Finding the biaxial strain in the (0001) plane that sets the density of GeO2 (P3_121)

At what biaxial strain in the (0001) plane does the density of GeO2 (P3_121) reach 4.17 g/cm³, to within 0.02 g/cm³? We answer this with calculations using r2SCAN+D3(BJ) in the unnamed plane-wave code. We are restricted to the settings -3, -1.5, 0, +1.5 and +3 %, since runs are possible at these and at no others.

The first run, at 0 %, gives 4.35 g/cm³. As the current value is too high and stretching a crystal usually lowers its density, the search moves to +1.5 %. This gives 4.25 g/cm³.

Drawing a straight line through the two most recent results, we expect the target near +2.7 %. We therefore run at +3 %, the closest setting to hand, and obtain 4.16 g/cm³. The value is now close enough to 4.17 g/cm³, and no further runs are needed.